# Search over pressure for a target lattice parameter a in BaSe (rock salt)

At which pressure does BaSe (rock salt) attain a lattice parameter a of 6.536 Å, within 0.005 Å? The question was addressed by a series of PET-MAD-S 1.6+D3(BJ) calculations in UPET. No settings other than 0, 0.5, 1 and 1.5 GPa are accessible in the calculations.

Starting at 0 GPa gave 6.601 Å. Because pressure usually shortens the lattice parameters, a result that is too high indicates on which side the next setting lies. 1 GPa was therefore run, giving 6.550 Å. Joining the last two results by a straight line puts the target at roughly 1.27 GPa. At 1.5 GPa, the nearest available setting, the result was 6.527 Å. It was found that 6.536 Å falls between the results for 1 GPa and 1.5 GPa, which are neighbouring settings, while neither result is within the tolerance. The search was therefore ended without a match. 1.5 GPa is the closest, at 6.527 Å. A linear estimate places the target at about 1.30 GPa.